The aim is to find, among 12 antimony-doped crystals that contain phosphorus, one with a substitution energy of 0.9 eV (tolerance 0.1 eV). Candidates are calculated one by one using PET-OMat-S in UPET. Values of change in volume per atom from earlier calculations are listed for every candidate below.

| candidate | crystal structure | defect | change in volume (%) |
|---|---|---|---|
| Al3AsP2 | P3m1 | Sb-doped, cell of 24 atoms | 2.210 |
| MoP2 | Cmc2_1 | Sb-doped, cell of 36 atoms | 1.902 |
| AlGa3P4 | P-4m2 | Sb-doped, cell of 32 atoms | 2.301 |
| GaP | zinc blende | Sb-doped, cell of 54 atoms | 1.424 |
| ZnSiP2 | I-42d | Sb-doped, cell of 40 atoms | 2.257 |
| Al2Ga5As6P | R3m | Sb-doped, cell of 42 atoms | 1.158 |
| LiFeP | P4/nmm | Sb-doped, cell of 24 atoms | 3.911 |
| InP | zinc blende | Sb-doped, cell of 32 atoms | 1.330 |
| CdSiP2 | I-42d | Sb-doped, cell of 32 atoms | 2.578 |
| MgCdSn2P4 | I-4 | Sb-doped, cell of 32 atoms | 1.726 |
| CaP | P-62m | Sb-doped, cell of 72 atoms | 0.979 |
| AlP | wurtzite | Sb-doped, cell of 36 atoms | 2.047 |

Among antimony-doped crystals that contain phosphorus, a larger change in volume per atom has mostly gone with a higher substitution energy in earlier results. The search used this as a guide.

The first candidate is Sb-doped AlP, with a substitution energy of 1.4 eV. Too high. Moving to a smaller change in volume per atom, the search takes Sb-doped GaP, at 1.424 %, which returns 1.1 eV. Taking the last two results as points on a straight line places the target at a change in volume per atom near 1.009 %. With 0.979 %, Sb-doped CaP is the nearest remaining candidate. It gives 0.9 eV. The search ends with this crystal, whose result is within the tolerance.